**Choice of biaxial strain in the (0001) plane to reach a specified mean nearest-neighbour distance for CuSe (P6_3/mmc)**

The aim is to find the biaxial strain in the (0001) plane at which the mean nearest-neighbour distance of CuSe (P6_3/mmc) reaches 2.3813 Å, to within 0.0060 Å. This is answered with PBE calculations in VASP. The available runs are restricted to -1.5, 0, +1.5 and +3 %.

At 0 %, the starting point, the result is 2.3919 Å. The value so far is too high. Since stretching a crystal usually moves its atoms apart, the next setting lies on the side this indicates, and -1.5 % gives 2.3639 Å. The search ends without a match. Settings -1.5 % and 0 % are neighbours, and their results bracket the target of 2.3813 Å, yet both fall outside the tolerance. Of the two, 0 % comes closest, with 2.3919 Å, and linear interpolation puts the target at roughly -0.6 %.